We look for the share of Ti replaced by Hf that gives TiH2 (I4/mmm) a Grüneisen parameter of 1.13, to within 0.01. Each run is a PBEsol calculation in Quantum ESPRESSO 7.5. Each run must use one of the listed settings. These are 0, 25, 50, 75 and 100 %.

At 50 %, the first run gives 1.21. That is too high. One run does not show which way to go. So a second run follows at 100 %. It gives 1.36. Draw a straight line through the last two results. It hits the target at about 23 %. We run the nearest setting, 25 %, and get 1.19. Still short of the target. Going further, to 0 %, gives 1.13. The result matches 1.13 within the tolerance. We stop here.